This search looks for the thickness of a film with (100) faces that brings the band gap of ZnHgSe2 (Pna2_1) to 1.492 eV, to within 0.040 eV, using PBEsol in GPAW. Because runs can only be performed at 3.6, 7.2, 10.7 and 14.3 Å, the question comes down to choosing among these settings.

To begin with, a run at 7.2 Å gives 1.085 eV.

The result lies below the target. To find out which way to go, a second run is made at 14.3 Å, and it gives 0.730 eV.

The result moved the wrong way, and a run on the other side at 3.6 Å gives 1.467 eV.

That falls inside the tolerance, which brings the search to a close.